The pressure is varied until the density of SiGe (P3m1) equals 4.14 g/cm³ to within 0.01 g/cm³. Each run is a calculation with LDA in CP2K. Runs can be carried out at 0, 1.5, 3, 4.5 and 6 GPa only.

At 0 GPa, the starting point, the calculation returns 4.07 g/cm³.

With the value too low, the relation that pressure raises the density determines the side on which to continue. The run at 1.5 GPa returns 4.13 g/cm³.

This result is within the tolerance, and the search ends after two runs.